Pressure needed for the target lattice parameter a of Te2C (Pa-3)

This report tracks a search for the pressure that brings the lattice parameter a of Te2C (Pa-3) to 6.8066 Å within 0.0400 Å, using r2SCAN+D3(BJ) in the unnamed code. Runs are possible only at 0, 1.5, 3 and 6 GPa.

Starting at 0 GPa gives 7.5624 Å. So far the result is too high, and pressure usually shortens the lattice parameters. The search therefore moves to 3 GPa, giving 7.0418 Å.

The last step went the right way but not far enough, so the next run is at 6 GPa, further on. It gives 6.7980 Å. This is close enough to the target, and the search ends after three runs.